The target is an effective hole mass of 0.432 mₑ, with a tolerance of 0.010 mₑ, among 10 crystals of four elements. Each candidate is calculated separately with PBE+D4 in CP2K. Here is the band gap of each candidate, taken from earlier calculations:

```
candidate,band gap (eV)
Al3GaInSb5 (Cm),0.7
SrZnAsF (P4/nmm),0.7
Ba6Bi2PN (P-6m2),0.3
Ga4TeSeS2 (R3m),0.3
SrZnPF (P4/nmm),0.9
Ba6Bi2PN (P-3m1),0.3
KLi6BiO6 (R-3m),1.5
ZnCd3Te2S2 (Cmm2),0.5
AlGa2Sb2P (I-4m2),0.5
AlGa2SbAs2 (I-4m2),0.3
```

Earlier results for crystals of four elements show that those with a larger band gap mostly have a larger effective hole mass. That guides the choice of the next candidate.

1. The search begins with KLi6BiO6, which gives 1.769 mₑ.
2. The last result lies above the target. Going to a smaller band gap, the choice is ZnCd3Te2S2 with 0.5 eV, giving 0.184 mₑ.
3. The last result lies below the target. Going to a larger band gap, the choice is Al3GaInSb5 with 0.7 eV, giving 0.123 mₑ.
4. The result for Al3GaInSb5 moved away from the target, against the rule of thumb, so the band gap is not all that matters here. The search goes on. Since the value falls short, a candidate with a larger band gap comes next. That is SrZnPF (0.9 eV), which gives 0.432 mₑ.

This is close enough to 0.432 mₑ, and the search ends here after four runs.